The aim is to find, among 15 crystals of space group Cm that contain nickel, a crystal whose volume per atom is within 0.4 Å³ of 10.2 Å³. Each candidate is calculated in turn with PBEsol in VASP.

The table gives the known mean atomic mass of each candidate.

| candidate | mean atomic mass (u) |
|---|---|
| Co4Ni2Ru | 64.88 |
| NiPt3Si4 | 94.53 |
| NiRh2Te4 | 110.70 |
| Ti4Ni2WMoSi8 | 50.83 |
| Ni2TeS | 69.26 |
| Ni3CuSn2Bi | 98.00 |
| Ni3Sn2Bi2 | 118.78 |
| CdNiTe2 | 106.58 |
| Fe3CoNi3 | 57.51 |
| Co2NiRhRu | 76.11 |
| Co3Ni3Sn4S4 | 68.28 |
| Fe2Co3Ni6Ru | 61.81 |
| Co2Ni | 58.85 |
| Al3NiAg3 | 66.18 |
| Al5CoNi | 36.08 |

Previous results for crystals of space group Cm that contain nickel link a higher mean atomic mass mostly to a larger volume per atom, and the choice is based on this. Ni3CuSn2Bi comes first and gives 16.8 Å³. This is too high, so a crystal with a lower mean atomic mass follows: Co4Ni2Ru (64.88 u), which gives 10.8 Å³. Linearly, the last two results point to a mean atomic mass of about 61.57 u. Among the remaining candidates, Fe2Co3Ni6Ru (61.81 u) is closest. It gives 10.7 Å³. Since the result is too high, we turn to a lower mean atomic mass and take Co2Ni (58.85 u). It gives 10.3 Å³. This crystal matches the target of 10.2 Å³ within tolerance and is the one sought, found after four runs.